Which of 10 crystals of space group I4/mmm has a formation energy of -0.1579 eV/atom, within 0.0200 eV/atom? The formation energy is calculated with LDA in GPAW 26.7.0, one candidate at a time. For each candidate, the mean nearest-neighbour distance is already known from previous calculations:

```
candidate,mean nearest-neighbour distance (Å)
NbAl3,2.682
KCu2Se2,2.590
NbSi2,2.657
CaNi2As2,2.467
SrCd2Ge2,2.767
VSi2,2.529
TaMo2,2.709
HfNb2N3,2.154
AlSe,2.469
TaSi2,2.654
```

Previous results for crystals of space group I4/mmm reveal that the mean nearest-neighbour distance and the formation energy tend to rise together, those with a larger mean nearest-neighbour distance mostly having a higher formation energy. This helps to narrow the search.

1. Calculated first, HfNb2N3 has a formation energy of -1.6839 eV/atom.
2. The last result lies below the target, which points to a crystal with a larger mean nearest-neighbour distance. TaMo2, at 2.709 Å, produces -0.1704 eV/atom.

That matches the target of -0.1579 eV/atom, so this crystal is the one being looked for.